The question: at which biaxial strain in the (001) plane does the minimum direct gap of Ga2AsP (P-4m2) reach 0.73 eV, within 0.01 eV? Calculations with PBE+SOC in GPAW 26.7.0 answer it. Before these calculations, all structures had been relaxed with PBE. Runs are available only at -0.5, 0, +0.5 and +1 %.

At +1 %, the first run yields 0.69 eV.
The search starts at the edge of the range of settings. That first value is already too low. So every remaining candidate lies on one side. Next comes +0.5 %. The result is 0.76 eV.
Consider the neighbours +0.5 % and +1 %. One result lies below 0.73 eV, the other above. Both lie outside the tolerance. The closer of the two is +0.5 %, at 0.76 eV. Drawing a straight line between them gives about +0.71 % for the target.